For 9 crystals that contain zinc, G0W0@r2SCAN calculations in VASP 6.6.1 determine the band gap one crystal at a time until one matches 3.3 eV within 0.1 eV. The calculations start from structures already relaxed with r2SCAN. The following table gives the known mean atomic mass for all candidates.

```
candidate	structure	mean atomic mass (u)
ZnWN2	P6_3/mmc	69.3
MgZn3W4N8	C2/m	66.7
ZnSiO3	R-3	28.3
Cu2ZnSnS4	I-42m	54.9
ZnTe	P6_422	96.5
Zn2AlAgS4	I-42m	49.2
ZnCd5Te6	P3m1	116.1
MgZn2O3	P3m1	33.8
Mg2ZnCdO4	P3m1	36.3
```

Among crystals that contain zinc, a higher mean atomic mass mostly goes with a smaller band gap, according to earlier results. The search uses this to pick candidates. The first candidate is MgZn3W4N8, with a band gap of 0.9 eV. To raise the value, the next candidate is ZnSiO3, with a lower mean atomic mass of 28.3 u. It gives 6.6 eV. The last two results, joined by a straight line, point to a mean atomic mass of about 50.5 u. Of the candidates left, Zn2AlAgS4 lies closest with 49.2 u. It gives 3.3 eV. This crystal meets the target, and the search ends.